Of 11 crystals that contain hafnium, I want the one whose Debye temperature is 599 K, within 10 K. Calculations with PBEsol in VASP 6.6.1 are done for one candidate at a time. The following table shows the mean nearest-neighbour distance of the candidates, as obtained in earlier calculations.

| candidate | mean nearest-neighbour distance (Å) |
|---|---|
| HfNbCN (P3m1) | 2.25 |
| Hf2NbC2N (P3m1) | 2.24 |
| Hf2TaC2N (P-3m1) | 2.25 |
| HfTaIr6 (Fm-3m) | 2.76 |
| HfS2 (P2_1/c) | 2.51 |
| Hf2GeSnO8 (P2/m) | 1.99 |
| Hf2Cd (I4/mmm) | 3.03 |
| HfSi3C4 (Amm2) | 1.92 |
| Hf2ZnCdO6 (R3) | 2.05 |
| HfSiSn2O8 (Cmmm) | 1.92 |
| Zr2Hf2CN3 (P-3m1) | 2.27 |

Among crystals that contain hafnium, the mean nearest-neighbour distance and the Debye temperature have mostly moved in opposite directions in earlier results: where the mean nearest-neighbour distance is larger, the Debye temperature is usually lower. The search uses this as a guide. First candidate: HfTaIr6, with a Debye temperature of 415 K. Below target. The next choice is Zr2Hf2CN3, with a smaller mean nearest-neighbour distance of 2.27 Å, giving 573 K. A straight line through the last two results puts the target at a mean nearest-neighbour distance of about 2.19 Å. Of those left, Hf2NbC2N comes nearest (2.24 Å). It gives 594 K. This is the crystal that was looked for, so the search ends here.